### The pressure at which HfWO5 (Pmma) reaches a target density

At which pressure does the density of HfWO5 (Pmma) come to 8.48 g/cm³, within 0.02 g/cm³? I answered this with calculations using PBEsol in GPAW. Only 0, 2.5, 5 and 10 GPa can be used as settings.

The first run, at 10 GPa, gives 8.76 g/cm³.

At this point the result was too high. It is known that pressure raises the density, so the next run used 2.5 GPa and gave 8.48 g/cm³. That is close enough to the target of 8.48 g/cm³, and no further runs were needed.